This memo sets out a search for the biaxial strain in the (001) plane giving MgMnSe2 (Cm) a mean nearest-neighbour distance of 2.5278 Å within 0.0006 Å, using PET-OMat-S+D3(BJ) calculations in UPET 0.3.1. For this study, calculations are possible at 0, +0.5, +1 and +1.5 % and at no other setting.

The first run, at 0 %, gives 2.5231 Å. The result stands too low, and stretching a crystal usually moves its atoms apart. On that basis +1 % is chosen next and gives 2.5291 Å.

The target lies between the results at 0 % and +1 %, so the next run was at +0.5 %, between them. It gives 2.5260 Å. Neither +0.5 % nor +1 % gives a result within tolerance, although the target of 2.5278 Å lies between them and no setting sits between the two. The closer of the pair is +1 %, with 2.5291 Å. Interpolating linearly gives an estimate of about +0.79 %.